The biaxial strain in the (100) plane is sought at which W4Se5S3 (Cm) has a minimum direct gap of 1.217 eV within 0.010 eV. Each run is a PBE+D3(BJ) calculation in GPAW. The accessible settings are limited to -3.6, -2.4, -1.2 and 0 %.

At 0 %, the first result is 1.286 eV. Since the first run, at an extreme setting, came out too high, only the settings on one side remain. Setting −2.4 % follows and gives 1.138 eV. The last two runs, joined by a straight line, reach the target at about −1.1 %. The run at −1.2 %, the nearest setting, yields 1.213 eV. The result is within the tolerance, so the search stops here, after three runs.

The runs are given below in the sequence in which they were performed.

| strain (%) | minimum direct gap (eV) |
|---|---|
| 0 | 1.286 |
| −2.4 | 1.138 |
| −1.2 | 1.213 |